The density across crystals that contain rhodium and how to locate a target value

Which of these 10 crystals that contain rhodium has a density of 6.9 g/cm³, within 0.1 g/cm³? We calculate the density with PET-OMat-S in UPET, one candidate at a time.

Here are the candidates together with their known mean atomic mass.

```
candidate,mean atomic mass (u)
RhRu (Cmmm),102
LaInRh2Bi (I4mm),134
MnRh2Sn (Heusler),95
Co2RhRu (C2/m),80
Al5Cu4Rh3 (Cmm2),58
RhRu2 (C2/c),102
TiNb3Al2Rh6 (P-3m1),83
AlRh2Ir (P4/mmm),106
Lu2CoRhC2 (Pmmm),89
Mn2CoRh (Heusler),68
```

The search is guided by a trend seen in earlier results for crystals that contain rhodium, where a higher mean atomic mass mostly goes with a higher density. We start with RhRu2. Its density is 12.2 g/cm³. That is too high, so we turn to a crystal with a lower mean atomic mass: Al5Cu4Rh3, with 58 u. It gives 6.9 g/cm³. This crystal is the one we were looking for, since its result lies within the tolerance of the target.